The target is a lattice parameter a of 6.26 Å for SiPbN2F2 (Cmmm), to within 0.01 Å. Runs with AM05 in VASP at different values of the pressure are used to locate it. The available settings for this search are 0, 2.5, 5 and 7.5 GPa, so the answer has to be taken from these alone.

A first calculation at 2.5 GPa gives a value of 6.39 Å.
With the value too high, the choice of the next setting follows from the fact that pressure usually shortens the lattice parameters. Accordingly, 7.5 GPa is tried next, and it yields 6.26 Å.
After two runs, the setting 7.5 GPa gives 6.26 Å and satisfies the target.